The aim is to identify which of 8 films that contain indium has an ionisation energy of 3.73 eV within 0.03 eV. Candidates are calculated one after another with PBEsol in GPAW. For each candidate, the band gap obtained in earlier calculations is shown below.

| candidate | crystal structure | film | band gap (eV) |
|---|---|---|---|
| Al3InAs4(010) | Cm | 4.1 Å | 1.8 |
| AlIn4As2P3(010) | Cm | 8.3 Å | 1.2 |
| GaInSbAs(11-20) | R3m | 10.8 Å | 0.6 |
| In3As2P(100) | I-4m2 | 6.4 Å | 0.4 |
| InCuSeS(010) | Cc | 11.9 Å | 0.5 |
| In2O3(100) | C2/m | 17.4 Å | 0.8 |
| Al3In3SbAs3P2(10-10) | P31m | 6.2 Å | 0.8 |
| Sc2InN3(10-10) | P-3m1 | 8.4 Å | 0.3 |

Candidates are selected using a trend found in earlier results for films that contain indium: those with a larger band gap mostly have a higher ionisation energy.

The first candidate is AlIn4As2P3(010), for which an ionisation energy of 5.24 eV is obtained.

A smaller band gap is sought in the next candidate because the last result lies above the target. This leads to Sc2InN3(10-10), with 0.3 eV, which gives 3.72 eV.

This is within the tolerance around the target of 3.73 eV, so this crystal is the one sought. The search is ended after two runs.